**The share of Pt replaced by Pd at which PtAs2 (Pa-3) reaches a given maximum zone-centre vibration frequency**

This part of the data set asks at which share of Pt replaced by Pd the maximum zone-centre vibration frequency of PtAs2 (Pa-3) reaches 272.58 cm⁻¹, within 0.80 cm⁻¹. The answer comes from calculations with PET-OMAD-S in UPET. The data set contains runs for 0, 25, 50, 75 and 100 %, and for no other settings.

At 75 %, the first calculation gives 264.64 cm⁻¹. The result lies below the target. To learn which way to go, a second run is made at 100 %, giving 257.85 cm⁻¹. Following a straight line through the two most recent runs, the target would be met at roughly 46 %. At 50 %, the nearest setting, the result is 267.84 cm⁻¹. The last two runs define a straight line that meets the target at about 26 %. The nearest setting available is 25 %, where the calculation gives 272.39 cm⁻¹. Since this falls within the tolerance, the search is complete.

Below, the runs described in this section are gathered in one table, kept in the order in which they were made.

| share replaced (%) | max. vibration at Γ (cm⁻¹) |
|---|---|
| 75 | 264.64 |
| 100 | 257.85 |
| 50 | 267.84 |
| 25 | 272.39 |